At which strain along [110] under uniaxial stress does the uniaxial stress of CoSi2 (fluorite) come to 5.49 GPa, to within 0.60 GPa? This question is addressed through MACE-MPA-0 calculations carried out in MACE 0.3.16. Only the settings -3, -1.5, +1.5 and +3 % are open to calculation in the present work.

The initial run was made at +1.5 % and produced 2.99 GPa. Because more stretching needs more tensile stress, a value that is too low indicates which side of the range to pursue. The run at +3 % was chosen on that basis and yields 5.88 GPa. The search is therefore complete, having required two runs in total. Between the runs, an interpolation places the exact value of 5.49 GPa at about +2.80 %.